The aim here is to find the biaxial strain in the (001) plane at which the volume per atom of ScH2 (fluorite) comes to 9.10 Å³, within 0.02 Å³. Each step is a PBEsol calculation run in SIESTA. Since calculations could be done at 0, +1, +2 and +3 % only, the question must be answered among these values.

The search opens with a run at 0 %, which gives 8.80 Å³. With the value too low, the relevant fact is that stretching a crystal usually gives it more volume. Accordingly the next run uses +2 %, giving 9.01 Å³.

The linear estimate from the last two runs is about +2.9 %. The nearest setting we can use is +3 %, giving 9.11 Å³. That is close enough to 9.10 Å³, and the search stops after three runs.

The runs described above are listed below in the order in which they were carried out.

```
strain (%)	volume per atom (Å³)
0	8.80
2	9.01
3	9.11
```